We determine, with r2SCAN in the unnamed plane-wave code, the pressure at which ScInN2 (R-3m) attains a minimum optical phonon frequency of 142.3 cm⁻¹ to within 0.8 cm⁻¹. The accessible settings are restricted to 0, 2, 4, 6 and 8 GPa.

We begin at 0 GPa and obtain 137.8 cm⁻¹.

The first run, at an extreme setting, gave a value too low, so only settings on one side remain. 2 GPa is next and gives 142.0 cm⁻¹. This is within tolerance of the target, and no further runs are needed.